Calculations with PBEsol in ABINIT are used to find the biaxial strain in the (0001) plane at which SnC (wurtzite) has a mean nearest-neighbour distance of 2.1798 Å. A deviation of up to 0.0010 Å is accepted. A run can be set up at -0.75, 0, +0.75 and +1.5 %, but not at any other setting.

The first setting is +1.5 %, and it gives 2.1947 Å.

The current result is too high, and stretching a crystal usually moves its atoms apart. The search therefore continues with 0 %, which gives 2.1799 Å.

This result is close enough to the target, so no further run is needed.